## Which of the crystals that contain indium has the wanted elastic constant C33

Which of 10 crystals that contain indium has an elastic constant C33 of 102.4 GPa, within 5.0 GPa? The elastic constant C33 is calculated with PET-OMAD-S in UPET, one candidate at a time. Earlier calculations give the mean nearest-neighbour distance for each candidate. The values are listed below.

\begin{tabular}{lrr}
\hline
candidate & structure & mean nearest-neighbour distance (Å) \\
\hline
Ga2InBiN2 & P3m1 & 2.148 \\
Ga3InSb3As & R3m & 2.580 \\
LuInN2 & P3m1 & 2.164 \\
ScAl2InN4 & I-4 & 1.959 \\
InAg6AuS4 & R-3 & 2.539 \\
AlGa2In2P5 & I-4m2 & 2.420 \\
CuInS2 & I-42d & 2.333 \\
Ba2TaInO6 & P4/mmm & 2.176 \\
Al2InSbP2 & P3m1 & 2.468 \\
ZnIn2Te4 & I-4 & 2.698 \\
\hline
\end{tabular}

Among crystals that contain indium, those with a larger mean nearest-neighbour distance mostly have a lower elastic constant C33. We use this trend to choose the next candidate.

We start with Al2InSbP2, which gives 131.7 GPa.

Too high. Next comes Ga3InSb3As, whose mean nearest-neighbour distance is larger at 2.580 Å. Its result is 94.1 GPa.

The last two results, joined by a straight line, suggest a mean nearest-neighbour distance of about 2.555 Å. Next is InAg6AuS4, whose mean nearest-neighbour distance of 2.539 Å comes nearest. It gives 99.3 GPa.

Its result lies within the tolerance of the target value, 102.4 GPa. This crystal is the one sought.